Finding the pressure that gives ScBP2 (P-3m1) a chosen lattice parameter a

The goal is a lattice parameter a of 3.231 Å for ScBP2 (P-3m1), with a tolerance of 0.003 Å. We vary the pressure and calculate each case with r2SCAN in the unnamed code. The available settings are limited to 0, 2.5, 5 and 7.5 GPa. Other settings cannot be computed.

We start at 0 GPa. The result is 3.295 Å. Here the result is too high. Since pressure usually shortens the lattice parameters, we can tell where to look rather than guess. The next run uses 5 GPa, and it yields 3.251 Å. A straight line through the last two runs reaches the target at about 7.3 GPa. The nearest available setting is 7.5 GPa, which gives 3.232 Å. We are now within the tolerance, and the search is complete.